For Na2CoNiAs2 (P-4m2), the question is which biaxial strain in the (110) plane gives a density of 4.91 g/cm³, within 0.01 g/cm³. Calculations with PET-OMat-S, run in UPET 0.3.1, are used to answer it. The data set covers the settings -2.25, -1.5, -0.75 and 0 % and no others.

Run one is made at 0 %. It gives 4.79 g/cm³. Because stretching a crystal usually lowers its density, a result that is too low tells us which side to search on. The next run uses -0.75 % and gives 4.83 g/cm³. The last two results, joined by a straight line, reach the target at about -2.25 %. Taking the nearest available setting, -2.25 %, gives 4.91 g/cm³. This is close enough to 4.91 g/cm³ to stop, after three runs in total.